The question here is simple: which biaxial strain in the (110) plane gives Al2Ga3InP6 (P-4m2) a minimum direct gap of 1.05 eV, to within 0.01 eV? We answer it step by step with PBEsol calculations in ABINIT 10.8.3. Runs are possible at -3, -2, -1 and 0 %, and at no other settings in between or beyond these.

Starting at -1 %, we obtain 1.24 eV. That is too high, and a single run cannot tell us which way to go, so we make a second run at 0 %. It gives 1.33 eV. A linear estimate from the last two runs points to about -3.1 %. The nearest setting we can use is -3 %, and it gives 1.05 eV. This is near enough to 1.05 eV, so we stop after three runs.